At what pressure does the density of Pb5Te4S (I4/mmm) come to 8.008 g/cm³, within 0.020 g/cm³? Calculations with PBE in VASP answer this. The runs are restricted to 0, 0.5, 1, 1.5 and 2 GPa.

Initially, at 0 GPa, the value is 7.734 g/cm³. With the current value too low, the search moves to 0.5 GPa, because pressure raises the density. This setting gives 7.830 g/cm³.

A linear estimate places the target at about 1.43 GPa. The run at the nearest setting, 1.5 GPa, yields 8.011 g/cm³. This is within the tolerance of the target, and the search ends.